The aim is to find the pressure that brings the lattice parameter a of Ge2SeS (R-3m) to 3.847 Å, to within 0.005 Å. Calculations use PBE in VASP 6.6.1. Any run has to use one of 0, 2, 4 and 6 GPa.

The first run, at 0 GPa, gives 3.924 Å.

It is known that pressure usually shortens the lattice parameters. As the current value is too high, the search moves to 4 GPa and obtains 3.849 Å.

This lies within the tolerance of the target, so the search ends after two runs.